Sought is the strain along [11-20] under uniaxial stress at which Pb7Se3S4 (R-3m) has a volume per atom of 26.56 Å³ (within 0.01 Å³). Calculations with PBEsol in Quantum ESPRESSO 7.5 are used for this. Runs may be carried out at -3, -2, -1 and 0 %, and at no other settings.

First, -3 % is tried. This gives 26.46 Å³.

It is known that stretching a crystal usually gives it more volume. With the current value too low, the search was therefore moved to -2 %, which gave 26.56 Å³.

With this, the target of 26.56 Å³ is met within the tolerance, and the search is ended.